The question here is what biaxial strain in the (10-10) plane brings the volume per atom of NaNbS2 (P6_3/mmc) to 17.12 Å³, within 0.05 Å³. Runs with PBE in VASP are used to find it. Within this data set, results can only be looked up at -3.6, -2.4, -1.2 and 0 %.

The first setting tried is -1.2 %, and the result is 17.74 Å³.

The value so far is too high. Since stretching a crystal usually gives it more volume, the next run uses -3.6 %, which gives 17.14 Å³.

This is within the tolerance, and the search ends after two runs.